# Dependence of the formation energy of Zn2SeS (Pmn2_1) on share of Zn replaced by Cd

Calculations with PBEsol in VASP serve to find the share of Zn replaced by Cd that brings the formation energy of Zn2SeS (Pmn2_1) to −0.6860 eV/atom, to within 0.0070 eV/atom. Calculations are available only at 0, 25, 50, 75 and 100 %, so the answer must be chosen from these settings.

Starting at 75 % gives −0.6039 eV/atom. The result lies above the target, but one run cannot tell which way the setting should move. A run at 100 % gives −0.5847 eV/atom. With the previous step leading away from the target, a run on the opposite side at 50 % gives −0.6474 eV/atom. A linear estimate from the last two results puts the target at about 19 %, so the run is made at 25 %, the closest setting available, and gives −0.6832 eV/atom. The target of −0.6860 eV/atom is thereby reached within the tolerance, after four runs in total.